Entropy at 298 K across crystals with the half-Heusler structure: locating a wanted value

The task is to find which of 9 crystals with the half-Heusler structure has an entropy at 298 K of 37.10 J/(K·mol of atoms), within 0.60 J/(K·mol of atoms). The entropy at 298 K is calculated for one candidate at a time with PET-OMAD-S in UPET.

Earlier calculations give the volume per atom of each candidate, listed in the table below.

```
candidate  volume per atom (Å³)
LuAuSn                     23.6
ScCuSn                     19.4
MgZnSn                     21.3
TiPtGe                     17.3
TiPdGe                     17.0
HfPtSi                     18.4
NbCoSb                     17.1
LiMgP                      17.7
VCoSi                      12.9
```

In earlier results for crystals with the half-Heusler structure, the entropy at 298 K has mostly been higher where the volume per atom is larger, so the volume per atom serves as a guide for picking candidates.

For the first candidate, LiMgP, the calculation gives 21.90 J/(K·mol of atoms). The target lies above this result, so the search continues with LuAuSn, which has a larger volume per atom of 23.6 Å³. It yields 44.01 J/(K·mol of atoms). Drawing a straight line through the last two results, we expect the target near a volume per atom of 21.8 Å³. The closest remaining candidate is MgZnSn at 21.3 Å³, which gives 37.35 J/(K·mol of atoms). Its result is within the tolerance, so the search stops here with this crystal as the answer.